Finding the biaxial strain in the (001) plane that brings BaSr3Pb4 (Cm) to a chosen mean nearest-neighbour distance

To find where the mean nearest-neighbour distance of BaSr3Pb4 (Cm) comes to 3.354 Å, within 0.001 Å, we vary the biaxial strain in the (001) plane and calculate each setting with PBE in VASP 6.6.1. We can compute the crystal only at -1, -0.5, 0, +0.5 and +1 %.

A first calculation at 0 % yields 3.348 Å. So far the result is too low, and physics points the way: stretching a crystal usually moves its atoms apart. The search therefore tries +1 % and obtains 3.360 Å. A linear estimate places the target around +0.50 %. We take the nearest setting, +0.5 %, and obtain 3.354 Å. That meets the target of 3.354 Å within the tolerance, so no further runs are needed.